**Candidate selection for a required formation energy among crystals that contain hafnium**

We require a crystal, from 11 crystals that contain hafnium, whose formation energy is -1.289 eV/atom (tolerance 0.090 eV/atom). Each candidate is calculated in turn with VASP at the PBEsol level. Values of volume per atom from earlier calculations are available for all candidates and are given here.

```json
[
  {"candidate": "ZrHf2Pb3O9 (Cmmm)", "volume per atom (Å³)": 14.00},
  {"candidate": "HfTi3O8 (I-42m)", "volume per atom (Å³)": 10.02},
  {"candidate": "HfPtGe (half-Heusler)", "volume per atom (Å³)": 18.91},
  {"candidate": "HfV2N3 (I4/mmm)", "volume per atom (Å³)": 9.68},
  {"candidate": "HfFe2O4 (spinel)", "volume per atom (Å³)": 11.46},
  {"candidate": "Hf3Nb2WN6 (Cmmm)", "volume per atom (Å³)": 10.81},
  {"candidate": "HfTaN2 (P3m1)", "volume per atom (Å³)": 13.60},
  {"candidate": "ZrHf2TiO8 (P-42m)", "volume per atom (Å³)": 10.59},
  {"candidate": "ZrHf4C5 (R-3m)", "volume per atom (Å³)": 12.31},
  {"candidate": "Hf3CN (R3m)", "volume per atom (Å³)": 14.04},
  {"candidate": "ZrHfSeC (R3m)", "volume per atom (Å³)": 15.92}
]
```

In crystals that contain hafnium, earlier calculations show the formation energy tending to be higher when the volume per atom is larger. Candidates are chosen with this in mind.

ZrHf2TiO8 was calculated first and gives -3.498 eV/atom.

Next comes ZrHfSeC, chosen for its larger volume per atom of 15.92 Å³ because the last result was too low, and it yields -1.216 eV/atom.

This crystal fits the target, and the search stops here.